The aim was a mean nearest-neighbour distance of 2.729 Å for LiAuSb (P4/nmm), within 0.002 Å, by adjusting the biaxial strain in the (100) plane. All runs were PBEsol calculations in GPAW 26.7.0. We can run at -3, -2, -1 and 0 %, but not at anything in between or beyond those.

I started at -2 %, which gave 2.744 Å. Because stretching a crystal usually moves its atoms apart, a value that is too high tells you which side of the range to search. I therefore went to -3 % and got 2.728 Å. That falls within the tolerance, so no further runs were needed.